Which of 10 films that contain gallium has an electron affinity of 3.876 eV, within 0.030 eV? We calculate the electron affinity one candidate at a time with HSEsol in the unnamed code. The geometries used here come from earlier relaxations with PBEsol.

Earlier calculations give the band gap of each candidate, listed below.

| candidate | crystal structure | film | band gap (eV) |
|---|---|---|---|
| Ga2In3As2P3(11-20) | R3m | 8.2 Å | 1.749 |
| Ga2InAs3(100) | Imm2 | 10.2 Å | 1.422 |
| Ga4Sb2AsP(11-20) | – | 8 Å, P at the surface | 1.353 |
| GaAlP2(11-20) | R3m | 5.8 Å | 1.028 |
| Ga4Sb2AsN(11-20) | – | 8 Å, N at the surface | 0.647 |
| Al2GaInN4(100) | I-4 | 6.8 Å | 0.874 |
| Ga4InAs5(11-20) | R3m | 8.1 Å | 1.567 |
| Ga5As3P2(11-20) | R3m | 7.9 Å | 1.625 |
| GaAlN2(11-20) | R3m | 6.3 Å | 3.231 |
| GaIn2Sb2As(010) | Imm2 | 13.3 Å | 0.553 |

Earlier results for films that contain gallium show that those with a larger band gap mostly have a smaller electron affinity, which guides our choice among them. The first candidate is Ga4Sb2AsN(11-20), with an electron affinity of 4.293 eV. The value is above the target. The next candidate should have a larger band gap. Ga4Sb2AsP(11-20) has 1.353 eV, and it gives 3.858 eV. This crystal fits the search, and no further candidates need to be checked.